# Picking a crystal by elastic constant C11 from among crystals of space group R-3m

Which of these 9 crystals of space group R-3m has an elastic constant C11 of 240.8 GPa? We accept anything within 9.0 GPa and check candidates one by one with MACE-MPA-0 calculations in MACE. Here is the mean nearest-neighbour distance for each candidate, known from earlier calculations:

```
candidate    mean nearest-neighbour distance (Å)
GeSb2Te2Se2                                 2.88
InFeCo4NiSb                                 2.53
Si3Ge                                       2.38
LaTlSe2                                     3.13
CuMo                                        2.68
MnCdTe2                                     2.94
TaCrN2                                      2.09
CdPbSe2                                     2.94
Sn7Se5S2                                    2.98
```

Earlier results for crystals of space group R-3m show that those with a larger mean nearest-neighbour distance mostly have a lower elastic constant C11, and we use this to guide the choice.

The first candidate is Sn7Se5S2, which gives 74.3 GPa.

This is below the target. The next crystal is InFeCo4NiSb, whose mean nearest-neighbour distance of 2.53 Å is smaller. It gives 292.5 GPa.

From the last two results, a straight line says we need a mean nearest-neighbour distance of roughly 2.64 Å. Among the remaining crystals, CuMo is nearest with 2.68 Å. Its result is 239.0 GPa.

This is the one, so we stop the search here.